We look for a crystal among 9 crystals that contain lead whose band gap is 0.8 eV, to within 0.1 eV. Each candidate is calculated in turn with HSE06@PBE, using GPAW 26.7.0. Structural relaxation had been done separately, with r2SCAN, prior to the calculations reported here.

To guide the choice, the table below gives the known mean atomic mass of every candidate.

```json
[
  {"candidate": "HfSn2Pb3O9 (Cmmm)", "mean atomic mass (u)": 78.8},
  {"candidate": "CaSn2PbO6 (P4/mmm)", "mean atomic mass (u)": 58.1},
  {"candidate": "PbSbAsO6 (P312)", "mean atomic mass (u)": 55.5},
  {"candidate": "GePbTeS (R3m)", "mean atomic mass (u)": 109.9},
  {"candidate": "Zr2Pb4Sb2O13 (Imm2)", "mean atomic mass (u)": 69.7},
  {"candidate": "Na2SrPbS4 (I-42m)", "mean atomic mass (u)": 58.6},
  {"candidate": "Ag2GePbO4 (Ama2)", "mean atomic mass (u)": 69.9},
  {"candidate": "Pb4TeSe2S (C2/m)", "mean atomic mass (u)": 143.3},
  {"candidate": "Pb6TeSe3S2 (Cm)", "mean atomic mass (u)": 139.3}
]
```

For crystals that contain lead, previous results indicate that the band gap is mostly smaller where the mean atomic mass is higher. This trend is used to choose candidates. We start with HfSn2Pb3O9, which gives 3.8 eV. This is too high, so a crystal with a higher mean atomic mass is next: Pb4TeSe2S, whose mean atomic mass is 143.3 u. It gives 0.8 eV. It matches the target of 0.8 eV within the tolerance, and the search stops after two runs.